# Finding the strain along [001] under uniaxial stress that gives SrCaZr2O6 (I-42m) a chosen minimum direct gap

We want to know at which strain along [001] under uniaxial stress the minimum direct gap of SrCaZr2O6 (I-42m) reaches 5.740 eV, within 0.007 eV. We answer this with HSE06@PBE calculations in GPAW. Before these calculations, all structures were relaxed with a different method, PBEsol. Runs are available at -2, -1, 0, +1 and +2 % and at no other settings.

Starting at 0 %, we get a result of 5.727 eV. This is too low. With a single run we cannot tell which direction to move, so a second run is made at −2 %. It gives 5.803 eV.

The target is bracketed by the runs at −2 % and 0 %. A run at −1 %, in between, gives 5.764 eV. No setting reaches the target of 5.740 eV. It lies between the results for the neighbouring settings −1 % and 0 %, but neither is within the tolerance. The closest is 0 %, with 5.727 eV. A straight line between the two results would reach the target at about −0.4 %.

The table below lists every run described above, in the order in which it was made.

| strain (%) | minimum direct gap (eV) |
|---|---|
| 0 | 5.727 |
| −2 | 5.803 |
| −1 | 5.764 |